Sought here is the share of Al replaced by Zn at which Al (hcp) attains a density of states near the Fermi level of 0.17 states/eV per atom, within 0.01 states/eV per atom, as calculated with PBEsol in SIESTA 5.4.2. Only the following settings are available for the runs: 0, 25, 50, 75 and 100 %.

With the first setting, 50 %, the value is 0.36 states/eV per atom.

Too high so far. A single run cannot show the direction, so the next run is at 0 %, which gives 0.43 states/eV per atom.

At 75 %, on the opposite side, the result is 0.30 states/eV per atom.

Right direction, not far enough. Going further, to 100 %, gives 0.17 states/eV per atom.

This lies within the tolerance, and the search ends here.